Runs with r2SCAN in VASP are used to find the biaxial strain in the (0001) plane at which Zr (hcp) reaches a volume per atom of 23.29 Å³. A deviation of up to 0.07 Å³ is accepted. Calculations can be done for -3.6, -2.4, -1.2 and 0 % and for no other setting.

A run at 0 % comes first. It gives 23.51 Å³. The current value is too high. The next setting follows from physics, because stretching a crystal usually gives it more volume. We choose -1.2 %. It yields 23.16 Å³. No setting meets the target. The results for the neighbours -1.2 % and 0 % bracket 23.29 Å³, but both miss the tolerance. The nearest is -1.2 %, at 23.16 Å³. Linear interpolation puts the target near -0.8 %.